### Finding a target density among crystals that contain iridium

We search 13 crystals that contain iridium for one whose density equals 16.286 g/cm³ within 0.300 g/cm³. Each candidate in turn gets a calculation with r2SCAN in VASP.

Each candidate comes with a known mean atomic mass, as listed below:

| candidate | structure | mean atomic mass (u) |
|---|---|---|
| Ag3Ir3W4Mo2 | Pm | 152.3 |
| NbAl2Ir | I-4m2 | 84.8 |
| Hf2VIrO8 | Cmm2 | 60.7 |
| KIrS2 | P-3m1 | 73.9 |
| MnIr | P4/mmm | 123.6 |
| Al3Cu3Ir2 | C2/m | 82.0 |
| Ti3Ir | Pm-3n | 84.0 |
| Rh3Ir | Cu3Au type | 125.2 |
| PtIrGe2 | Pmn2_1 | 133.1 |
| Ir4SiGe | R-3m | 144.9 |
| RhIrO4 | Cmmm | 59.9 |
| Be2AlGaIr4 | R-3m | 110.5 |
| Al3Cu2Ir | Fmm2 | 66.7 |

Earlier results for crystals that contain iridium show that those with a higher mean atomic mass mostly have a higher density, and this guides the choice of the next candidate. Starting with Ir4SiGe, we find a density of 15.709 g/cm³. The value falls short, so the search moves to a higher mean atomic mass. Ag3Ir3W4Mo2, at 152.3 u, returns 16.371 g/cm³. That matches the target of 16.286 g/cm³, and the search stops after two runs.